Target mean nearest-neighbour distance for TiNbSi4 (Amm2): a search over strain along [001] under uniaxial stress

Question: what strain along [001] under uniaxial stress gives TiNbSi4 (Amm2) a mean nearest-neighbour distance of 2.523 Å, within 0.001 Å? The runs below use PET-OMat-S as implemented in UPET 0.3.1. I can run calculations only at the following settings: -3, -1.5, 0, +1.5 and +3 %.

At 0 %, the result is 2.517 Å. This is too low. A single run does not tell me the direction, so I add a run at +1.5 % and get 2.516 Å.

Since the last step went the wrong way, the next run is at -3 %. The result is 2.523 Å. That is within the tolerance, so the search ends here.